The target is a lattice parameter c of 3.1186 Å for RuO2 (rutile), within 0.0020 Å, and the variable to adjust is the pressure. Each run was a calculation with GFN1-xTB in tblite 0.8.0. For this part of the report, the only settings that could be modelled were 0, 1.5, 3 and 6 GPa.

At 0 GPa, the first calculation gives 3.1394 Å.

It is known that pressure usually shortens the lattice parameters. As the result up to this point was too high, this pointed towards 1.5 GPa, which gave 3.1325 Å.

The value moved towards the target without reaching it, so 6 GPa was tried next and gives 3.1143 Å.

Since the target falls between the values at 1.5 GPa and 6 GPa, I tried 3 GPa, which lies between them, and it gives 3.1261 Å.

No setting gave a result within the tolerance. The target of 3.1186 Å lies between the results for 3 GPa and 6 GPa, which are neighbouring settings, but neither is close enough. The nearer of the two is 6 GPa, with 3.1143 Å, and a straight line between the two results reaches the target at about 4.9 GPa.